We look for a crystal with a work function of 4.3 eV, give or take 0.1 eV, among 12 films with (010) faces that contain silicon. The work function is computed for one candidate after another, with PBEsol in VASP.

From earlier calculations, the mean nearest-neighbour distance is already known for every candidate:

```
candidate	crystal structure	film	mean nearest-neighbour distance (Å)
Ni2Pd3PtSi3(010)	Amm2	21.1 Å	2.3455
YTaSi2(010)	Pmc2_1	5.3 Å	2.5729
CoNiSi2(010)	Pmn2_1	5.2 Å	2.2599
PdPtSiGe(010)	Pmc2_1	12.2 Å	2.4376
ZrWSi2(010)	Pmc2_1	10.0 Å	2.5063
Si3Sn2C(010)	Imm2	5.9 Å	2.2039
Ni2SiGe(010)	P2_1/m	8.4 Å	2.2641
VWSi4(010)	Cmmm	15.6 Å	2.5278
WMo3Si8(010)	Immm	11.7 Å	2.5422
TiSiGe(010)	Fdd2	6.5 Å	2.5907
ZrTiSi2(010)	P2_1/m	3.7 Å	2.5190
PdPtSi2(010)	Pmn2_1	5.6 Å	2.3977
```

Among films with (010) faces that contain silicon, a larger mean nearest-neighbour distance has mostly gone with a smaller work function in earlier results. We use that to guide the choice.

To start, we calculate Ni2Pd3PtSi3(010) and get 4.8 eV. The result is too high, so the next mean nearest-neighbour distance should be larger. PdPtSiGe(010) has 2.4376 Å. It gives 4.4 eV. That matches the target of 4.3 eV, and the search ends after two runs.